### Screening crystals of space group P3m1 that contain nitrogen by effective hole mass

Which of 11 crystals of space group P3m1 that contain nitrogen has an effective hole mass of 0.803 mₑ, within 0.010 mₑ? The effective hole mass is calculated with mBJ in VASP, one candidate at a time. Structures had been relaxed with PBEsol before these calculations.

Below is the minimum direct gap for each candidate, as found in earlier calculations.

| candidate | minimum direct gap (eV) |
|---|---|
| YScGaN3 | 2.660 |
| ScAl2InN4 | 2.514 |
| AlGaBN3 | 4.202 |
| Ga2InN3 | 1.517 |
| AlBN2 | 5.998 |
| GaAl3N4 | 4.390 |
| InBN2 | 1.527 |
| YAl2InN4 | 2.392 |
| YScAlN3 | 2.363 |
| GaBN2 | 4.212 |
| Ga3InN4 | 1.800 |

Earlier results for crystals of space group P3m1 that contain nitrogen show that those with a larger minimum direct gap mostly have a larger effective hole mass. This guides the choice of candidate. Starting with Ga2InN3 gives 0.502 mₑ. Since the value is too low, GaAl3N4 is tried next for its larger minimum direct gap of 4.390 eV. It gives 0.801 mₑ. This crystal meets the target of 0.803 mₑ, and the search ends after two runs.